We look for the pressure that gives Cs4Ge3S3 (Fmm2) a lattice parameter c of 14.863 Å, to within 0.040 Å, using CHGNet 0.3.0 in the chgnet package. The only settings we can calculate are 0, 0.5, 1 and 1.5 GPa.

First run at 0 GPa: 15.730 Å. The value so far is too high. Since pressure usually shortens the lattice parameters, the next run moves to 0.5 GPa, which gives 15.314 Å. A straight line through the last two runs reaches the target at about 1.04 GPa. The nearest available setting is 1 GPa, and it gives 15.036 Å. The linear estimate from the last two runs points to 1.31 GPa. We run at 1.5 GPa, the closest setting we have, and get 14.872 Å. The run at 1.5 GPa gives 14.872 Å, which meets the target of 14.863 Å. The search takes four runs.